Here the task is to find, among 11 crystals that contain strontium, a crystal with a minimum direct gap of 1.048 eV, within 0.100 eV. The minimum direct gap is calculated in Quantum ESPRESSO with LDA, candidate by candidate. The geometries come from an earlier relaxation with HSE06. The mean atomic mass of each candidate is already known and is listed below.

| candidate | mean atomic mass (u) |
|---|---|
| SrCaF4 (P4/mmm) | 33.95 |
| SrHf2PbO6 (Imm2) | 74.78 |
| SrWO4 (I4_1/a) | 55.91 |
| SrPbO2 (P-3m1) | 81.70 |
| SrCaO2 (P-3m1) | 39.92 |
| SrN6 (Fddd) | 24.52 |
| SrTaNO2 (P4mm) | 62.91 |
| Sr2TaAlO6 (Fm-3m) | 47.92 |
| BaSrO2 (P-3m1) | 64.24 |
| SrSiAs2 (I-42d) | 66.39 |
| Sr2TiO4 (I4/mmm) | 41.01 |

The choice of candidates rests on earlier results for crystals that contain strontium: in these, a higher mean atomic mass usually comes with a smaller minimum direct gap.

The first candidate is Sr2TaAlO6, whose minimum direct gap comes out as 3.635 eV.

This is too high, so a crystal with a higher mean atomic mass comes next: SrHf2PbO6, with a mean atomic mass of 74.78 u. It gives 3.634 eV.

To bring the value down, a crystal with a higher mean atomic mass is needed. SrPbO2, with 81.70 u, gives 0.980 eV.

The value matches 1.048 eV within the tolerance, so this is the crystal sought.